Here we look for a crystal with a change in volume per atom of 3.587 %, within 0.200 %, among 12 point defects in crystals that contain arsenic. One candidate at a time is calculated with PBE using VASP.

Since the distance to the site's neighbours of each candidate was calculated earlier, we can list it right away:

| candidate | crystal structure | defect | mean distance to neighbours (Å) |
|---|---|---|---|
| ZrAs2 | Pnma | Bi-doped, cell of 24 atoms | 2.9963 |
| In3BAs4 | Pm | 16.7% Fe | 2.4832 |
| Nb2AsP | Pc | Hf-doped, cell of 32 atoms | 2.6341 |
| Al3Ga3As4P2 | Cm | 16.7% Hg | 2.6283 |
| AlGa2As2N | Imm2 | Ge-doped, cell of 30 atoms | 2.4128 |
| Al6Sb3As2P | P3m1 | Si-doped, cell of 48 atoms | 2.4332 |
| Ga7As2P5 | R3m | Si-doped, cell of 42 atoms | 2.4001 |
| Ta2Nb2AsP3 | Cm | 16.7% Hf | 2.6021 |
| Al5GaAs6 | Pmm2 | 20% Mg | 2.6298 |
| MgVAs2 | P6_3/mmc | Au-doped, cell of 32 atoms | 2.6421 |
| AlGaBAs3 | P3m1 | Hg-doped, cell of 36 atoms | 2.5719 |
| Ba4MgZnAs4 | I222 | 25% Cs | 3.5828 |

Earlier results for point defects in crystals that contain arsenic show that those with a larger distance to the site's neighbours mostly have a larger change in volume per atom. We can use this to guide the choice.

As a first try, Si-doped Al6Sb3As2P gives -1.298 %. That falls short, so the next candidate is Bi-doped ZrAs2, with a larger distance to the site's neighbours of 2.9963 Å. Its result is 2.369 %. This is too low, so a crystal with a larger distance to the site's neighbours is taken next: Ba4MgZnAs4 with 25% Cs, with 3.5828 Å. It gives 3.661 %. This crystal matches the target, which ends the search after three runs.